Calculations with PBEsol+U, carried out in Quantum ESPRESSO for one candidate after another, are used to find which of 14 crystals of space group F-43m has a band gap of 2.7 eV within 0.1 eV. The structures used here are those obtained from a preceding relaxation with PBEsol. Already available for all candidates is the mean atomic mass, listed in the following table.

| candidate | mean atomic mass (u) |
|---|---|
| CsRbMnF6 | 43 |
| CsKMnF6 | 38 |
| Mg4SiPbO8 | 33 |
| TiSiO4 | 23 |
| HfSiO4 | 45 |
| BaSrVGaO6 | 44 |
| SiGeO4 | 27 |
| ZnCdRh4O8 | 51 |
| BaSrNiWO6 | 56 |
| Mg4SiSnO8 | 27 |
| SnSiO4 | 35 |
| Mg4SiGeO8 | 23 |
| Mg4TiSiO8 | 22 |
| CsNaMnF6 | 36 |

Within crystals of space group F-43m, earlier results show the band gap mostly falling as the mean atomic mass rises, so that a higher mean atomic mass points to a smaller band gap. This guides the selection.

A first calculation, for CsKMnF6, yields a band gap of 3.0 eV.

This is too high, so a crystal with a higher mean atomic mass comes next: CsRbMnF6, with 43 u. It gives 3.0 eV.

Since the value exceeds the target, the search moves to HfSiO4, whose mean atomic mass of 45 u is higher. Its result is 4.9 eV.

Contrary to the rule of thumb, HfSiO4 lies further from the target than the previous candidate. The mean atomic mass alone does not decide the outcome, and the search goes on. Being too high, the value points to a higher mean atomic mass. Accordingly, BaSrNiWO6 (56 u) is calculated next, giving 2.7 eV.

The calculation for BaSrNiWO6 gives 2.7 eV, which meets the target. In all, four runs were needed.